## Picking a crystal from films with (11-20) faces that contain selenium by its ionisation energy

One of 13 films with (11-20) faces that contain selenium is wanted with an ionisation energy of 6.49 eV, within 0.08 eV. Candidates are calculated one at a time with HSE06@PBE, using GPAW. The geometry of each crystal came from an earlier relaxation with PBEsol, a method other than the one used for the values here.

What earlier calculations tell us about the band gap of the candidates is summarised in this table.

| candidate | crystal structure | film | band gap (eV) |
|---|---|---|---|
| Zn2Cd2SeS3(11-20) | – | 8 Å, Se at the surface | 3.13 |
| Sn2TeSe(11-20) | R-3m | 8.7 Å | 0.90 |
| MgZnSe2(11-20) | R3m | 6.1 Å | 3.23 |
| La2SeO2(11-20) | P-3m1 | 6.1 Å | 3.05 |
| GeSnSeS(11-20) | R3m | 8.0 Å | 1.24 |
| Cd2TeSe(11-20) | R3m | 6.7 Å | 2.17 |
| Cd2SeS(11-20) | R3m | 6.3 Å | 2.45 |
| CaPbTeSe(11-20) | – | 9 Å, Se at the surface | 2.06 |
| ZnCd2Te2Se(11-20) | P3m1 | 6.6 Å | 2.25 |
| GeSn2Te2Se(11-20) | P3m1 | 6.4 Å | 0.63 |
| ZnCdSeS(11-20) | R3m | 10.0 Å | 2.49 |
| Mg2SeS(11-20) | R-3m | 7.5 Å | 2.48 |
| ZnSe(11-20) | wurtzite | 8.0 Å | 3.19 |

Past results for films with (11-20) faces that contain selenium suggest that a larger band gap mostly comes with a higher ionisation energy. The search leans on that tendency when picking candidates. To start with, CaPbTeSe(11-20) is calculated and gives 4.87 eV. Since the value is below the target, the search moves to a crystal with a larger band gap, namely MgZnSe2(11-20) (3.23 eV), which gives 6.47 eV. This is within the tolerance of the target value, so this crystal is the answer.